PBEsol calculations in VASP are used to find at which strain along [001] under uniaxial stress the density of W3MoO12 (P4) equals 6.481 g/cm³, within 0.008 g/cm³. Calculations can be carried out only at the following settings: -2, -1, 0, +1 and +2 %.

A first run at 0 % yields 6.443 g/cm³. Because stretching a crystal usually lowers its density, a value that is too low indicates which side to search next. The choice is -2 %, giving 6.524 g/cm³. Using a straight line through the last two runs, the estimate is about -0.9 %. The nearest setting, -1 %, yields 6.483 g/cm³. This is within the tolerance of the target, and the search ends.